This search asks which of 11 crystals of space group P3m1 that contain sulfur reaches a band gap of 3.27 eV, within 0.07 eV. The band gap is computed for a single candidate at each step, with B3LYP in VASP. Structural relaxation was done in a separate step with PBE, ahead of these calculations. Below, each candidate is listed with its mean atomic mass, which we already know.

```
candidate  mean atomic mass (u)
Zn4SeS3                   54.58
Zn3TeSeS                  72.46
CdPbS2                    95.93
ZnPbS2                    84.17
CdZnS2                    60.48
Cd3TeSeS                  95.98
MgCdS2                    50.21
CdHgS2                    94.28
ZnHgS2                    82.52
Hg4SeS3                  122.19
MgCdSeS                   61.94
```

In earlier results for crystals of space group P3m1 that contain sulfur, mean atomic mass and band gap mostly move in opposite directions: a higher mean atomic mass tends to mean a smaller band gap.

First up is CdPbS2. Its band gap is 2.32 eV.

That is too low, so the next candidate should have a lower mean atomic mass: Zn3TeSeS, with 72.46 u. It gives 1.57 eV.

This time the rule of thumb fails: Zn3TeSeS takes us further from the target, which shows that the mean atomic mass alone does not decide the outcome. We continue. We need to go up, so we try a lower mean atomic mass: MgCdS2 at 50.21 u, which gives 3.31 eV.

This is close enough, so the search ends with this crystal after three runs.